The share of Ga replaced by In required for a chosen lattice parameter a in GaAlN2 (Cm)

At which share of Ga replaced by In does the lattice parameter a of GaAlN2 (Cm) come to 12.062 Å, to within 0.040 Å? We answer this question with SevenNet-l3i5+D3(BJ) calculations in SevenNet. Calculations are available only at the following settings: 0, 25, 50, 75 and 100 %.

A first calculation at 50 % gives a value of 11.863 Å. Because the value is too low and its dependence on the setting is not yet known, a second run follows at 25 %. It gives 11.704 Å. From a linear estimate based on the last two runs, the target should be reached at about 81 %. The run at 75 %, the nearest possible setting, gives 11.976 Å. A straight line through the last two runs reaches the target at about 91 %. The nearest available setting is 100 %, which gives 12.153 Å. The search ends without a suitable setting. The results for 75 % and 100 %, which are adjacent settings, lie on either side of 12.062 Å, yet neither is within the tolerance. Of the two, 75 % comes closest, giving 11.976 Å. Interpolating linearly between them, one would reach the target at about 87 %.